At which biaxial strain in the (001) plane does the volume per atom of SrO2 (Cmcm) reach 17.713 Å³, to within 0.040 Å³? Calculations with PBEsol in VASP 6.6.1 are used to find out. Calculations can be run only at the following settings: -1, 0, +1 and +2 %.

We begin at +1 %, which gives 17.419 Å³.

The current value is too low. It is known that stretching a crystal usually gives it more volume, so the appropriate next step is +2 %, for which the value is 17.700 Å³.

That is close enough to the target to count, and the search ends here.